Which of 14 crystals of four elements has a density of 3.47 g/cm³ within 0.20 g/cm³ is determined by PBEsol calculations in VASP, one candidate at a time.

Each candidate's mean atomic mass is already available, as listed below.

| candidate | mean atomic mass (u) |
|---|---|
| Ru2W2Si7Ge (Pm) | 69.9 |
| CoNiSiGe (Pmmm) | 54.6 |
| Cu2Ag2TeO6 (C2/m) | 51.5 |
| Cs4NiPdAs4 (C2/m) | 99.6 |
| ScGe2BiO6 (Amm2) | 49.5 |
| KLi4NbO5 (P-1) | 21.8 |
| NbSnPbC (P3m1) | 107.7 |
| AlCd2AuTe4 (I-42m) | 119.9 |
| Ti2VCN2 (I4/mmm) | 31.1 |
| InFe2Co4Si (R-3m) | 61.3 |
| TaAsSe2O2 (Cmmm) | 74.3 |
| BaTaAsO2 (P4/mmm) | 85.0 |
| NaLiB2Br8 (Amm2) | 57.6 |
| Sc4AlGa3O12 (R3) | 30.4 |

In crystals of four elements, earlier results link a higher mean atomic mass mostly to a higher density. This trend guides which candidate comes next. First, InFe2Co4Si is calculated: 8.68 g/cm³. This is too high, so a crystal with a lower mean atomic mass is next: KLi4NbO5, at 21.8 u. It gives 3.35 g/cm³. With the target of 3.47 g/cm³ met within tolerance, this crystal ends the search. In total, two runs were made.